The biaxial strain in the (100) plane at which the volume per atom of TiVO4 (Cmmm) reaches 9.775 Å³, within 0.020 Å³, was determined by calculations with PBEsol in Quantum ESPRESSO. Calculations are restricted to the settings -2.4, -1.6, -0.8 and 0 %, and no others can be run.

At 0 %, the first run gave 10.030 Å³.

The run so far gave a value that is too high, and stretching a crystal usually gives it more volume. This points towards -1.6 %, which was run next and gave 9.768 Å³. This lies within the tolerance, and the search was stopped after two runs.